From a set of 13 crystals that contain strontium, a crystal with an elastic constant C44 of 18.0 GPa, within 2.0 GPa, is to be found. For this, MACE-MPA-0 calculations in MACE are carried out on one candidate after another. The mean nearest-neighbour distance of each candidate is known from earlier calculations and is listed below.

```json
[
  {"candidate": "SrGa2 (P6/mmm)", "mean nearest-neighbour distance (Å)": 2.83},
  {"candidate": "SrMgCuP2 (P3m1)", "mean nearest-neighbour distance (Å)": 2.63},
  {"candidate": "SrTaRu2Si2 (P4mm)", "mean nearest-neighbour distance (Å)": 2.59},
  {"candidate": "Sr2HfFeO6 (Fm-3m)", "mean nearest-neighbour distance (Å)": 2.15},
  {"candidate": "Sr2VBiO6 (P4/mmm)", "mean nearest-neighbour distance (Å)": 2.15},
  {"candidate": "Rb3Sr (Cu3Au type)", "mean nearest-neighbour distance (Å)": 4.86},
  {"candidate": "SrSi2 (CdI2 type)", "mean nearest-neighbour distance (Å)": 2.67},
  {"candidate": "SrSnO3 (cubic perovskite)", "mean nearest-neighbour distance (Å)": 2.22},
  {"candidate": "BaSr2CaSb2O (I4mm)", "mean nearest-neighbour distance (Å)": 2.83},
  {"candidate": "Sr3GeTe (P3m1)", "mean nearest-neighbour distance (Å)": 3.29},
  {"candidate": "SrRuSO2 (P4/mmm)", "mean nearest-neighbour distance (Å)": 2.27},
  {"candidate": "SrCdSnH2 (P3m1)", "mean nearest-neighbour distance (Å)": 2.06},
  {"candidate": "SrCaRu2O6 (P4/mmm)", "mean nearest-neighbour distance (Å)": 2.13}
]
```

For crystals that contain strontium, the elastic constant C44 is mostly lower where the mean nearest-neighbour distance is larger, according to earlier results. This relation informs the selection.

The first crystal taken up is Rb3Sr, and its elastic constant C44 is found to be 2.1 GPa.

As the value is too low, a candidate with a smaller mean nearest-neighbour distance is selected, namely Sr3GeTe, with 3.29 Å. Its result is 16.2 GPa.

This satisfies the tolerance, so the crystal is the one sought. The search required two runs in total.